### Finding the share of In replaced by Al that gives ScIn3O6 (R3) a chosen band gap

I want to find the share of In replaced by Al at which ScIn3O6 (R3) has a band gap of 5.17 eV, within 0.10 eV. For this I use PBE in GPAW 26.7.0. For the structures I relied on a prior relaxation with PBEsol, a separate method from the one behind these numbers. My calculations are limited to the following settings: 0, 33.3, 66.7 and 100 %.

To start, I take 0 % and get 2.23 eV. My first run used a setting at one end of the range, and the value came out too low. That leaves settings on one side only, so I try 66.7 % next, which gives 3.54 eV. The value moved towards the target without reaching it, so I go further, to 100 %. It gives 5.18 eV. This is near enough to 5.17 eV, and the search is finished.